Calculations with HSE06@PBE in GPAW are used to find, among 14 crystals that contain gallium, a crystal with a minimum direct gap of 5.5 eV, within 0.2 eV. The candidates are treated one at a time. The calculations were performed on crystal structures that had first been relaxed with r2SCAN.

The table below gives the mean atomic mass of the candidates, known before the search begins.

```
candidate     structure  mean atomic mass (u)
Al5Ga3As8            P1                  59.0
Ga4InP5              Cm                  54.9
AlGa2Sb3         C222_1                  88.6
KGaSe2            I-42d                  66.7
Al2GaInSb2P2         Cm                  68.0
Ga3InN4            P3m1                  47.5
AlGa2AsP2          P3m1                  50.5
Al2Ga3InN6           R3                  38.5
Ga5InN6            P3m1                  45.6
Al2GaB3N6          P31m                  20.0
GaIn3P4              Cm                  67.3
Al3Ga2InP6           Pm                  43.4
LuGaO3             Pnma                  58.5
Ga2InP3          Cmc2_1                  57.9
```

In selecting candidates, use is made of the observation, based on earlier results for crystals that contain gallium, that a higher mean atomic mass is mostly associated with a smaller minimum direct gap.

1. Starting with Ga2InP3, the calculated minimum direct gap is 1.9 eV.
2. The result is below the target, which points to a crystal with a lower mean atomic mass. For Al2GaB3N6, with a mean atomic mass of 20.0 u, the value obtained is 5.5 eV.

As this value is within the tolerance of the target, the search is concluded, and this crystal is the one sought.